We calculate the density of HgSe (zinc blende) with r2SCAN in GPAW at several values of the share of Hg replaced by Pb, and stop when it reaches 6.761 g/cm³ within 0.090 g/cm³. We restrict the search to 0, 25, 50, 75 and 100 %, since the setup allows runs at these settings only.

We begin with a run at 0 %, which gives 7.786 g/cm³. At the outermost setting the first run gives a value that is too high. The remaining candidates all lie on one side, and the next run, with 25 %, gives 7.258 g/cm³. By a linear estimate, the target lies at about 49 %. The run at 50 %, the nearest available setting, gives 6.782 g/cm³. This is within the tolerance, so the search ends.

The following table collects every run from the steps above in the order we carried them out.

```
share replaced (%)  density (g/cm³)
0                             7.786
25                            7.258
50                            6.782
```